I search for the shear strain between [100] and [010] that gives Co2NiRu (Cm) a mean nearest-neighbour distance of 2.4968 Å, within 0.0009 Å. The runs use PET-OMat-S in UPET 0.3.1. The available runs cover 0, +0.75, +1.5 and +2.25 %, with nothing in between.

At 0 %, the first run comes out at 2.5081 Å.

The first run was made at an extreme of the available settings, and the value obtained was too high. Only the settings on one side therefore remain, and +1.5 % is taken next. It gives 2.4993 Å.

A straight line through the last two results points to about +1.93 %. I run +2.25 %, the closest setting available, and it gives 2.4948 Å.

Although 2.4968 Å falls between the results for the neighbouring settings +1.5 % and +2.25 %, neither of them comes within the tolerance, so the search ends without a match. Of the two, +2.25 % comes closest with 2.4948 Å, and interpolating linearly between them puts the target near +1.92 %.